Screening crystals of space group Cm that contain sulfur for a target band gap

Goal: among 11 crystals of space group Cm that contain sulfur, find one with a band gap of 0.9 eV within 0.1 eV. Each candidate is calculated in turn with LDA using VASP 6.6.1. All crystal structures had been relaxed with PBE before these calculations.

The table below lists the mean atomic mass of each candidate, which is already known.

| candidate | mean atomic mass (u) |
|---|---|
| GeSnS2 | 63.86 |
| Zn6Te5S | 88.53 |
| Ag4GeCS6 | 59.04 |
| Ge2SnTe2S | 91.87 |
| Cd4SeS3 | 78.10 |
| Ge5Te4S | 90.56 |
| ScInS3 | 51.19 |
| Zn3CdSeS3 | 60.46 |
| Ge2TeS | 76.23 |
| Ge4SnTe4S | 95.17 |
| Zn2CdSe2S | 72.20 |

The choice is guided by earlier results for crystals of space group Cm that contain sulfur: where the mean atomic mass is higher, the band gap is mostly smaller.

1. First up: Ge2SnTe2S, with a band gap of 0.6 eV.
2. Too low. Turning to a lower mean atomic mass, the next candidate is Zn2CdSe2S (72.20 u), which gives 0.7 eV.
3. With the value too low, Ag4GeCS6 is tried next for its lower mean atomic mass of 59.04 u. Result: 0.6 eV.
4. Contrary to the rule of thumb, Ag4GeCS6 takes the result away from the target, showing that mean atomic mass is not the whole story. Searching continues. With the value too low, ScInS3 is tried next for its lower mean atomic mass of 51.19 u. Result: 0.9 eV.

The search ends here, after four runs: this crystal meets the target, 0.9 eV.